Target: a minimum optical phonon frequency of 593.09 cm⁻¹ for WC (WC type), within 1.00 cm⁻¹. Variable: pressure. Method: r2SCAN in the unnamed code. Only the following settings are available: 0, 2.5, 5 and 7.5 GPa.

At 0 GPa, the first run gives 568.91 cm⁻¹. A value that is too low at an end setting leaves one direction open. The search takes that direction. 2.5 GPa gives 577.23 cm⁻¹.

The last two runs define a straight line. It hits the target near 7.3 GPa. The run at 7.5 GPa, the nearest setting, gives 593.28 cm⁻¹. That meets the tolerance, and the search stops after three runs.